# Reaching a target band gap in CsPbI3 (cubic perovskite) by varying the pressure

The question: at which pressure does the band gap of CsPbI3 (cubic perovskite) reach 0.69 eV, within 0.03 eV? Calculations with LDA in Quantum ESPRESSO 7.5 answer it. Runs are available only at 0, 1, 2 and 4 GPa.

First run: at 0 GPa, the result is 1.00 eV. The first run used an extreme setting. Its value is too high. Only settings on one side remain. The next run uses 1 GPa. It gives 0.83 eV. The last two runs define a straight line. That line hits the target at roughly 1.8 GPa. The run at 2 GPa, the nearest setting, gives 0.68 eV. This meets the target within the tolerance. The search took three runs.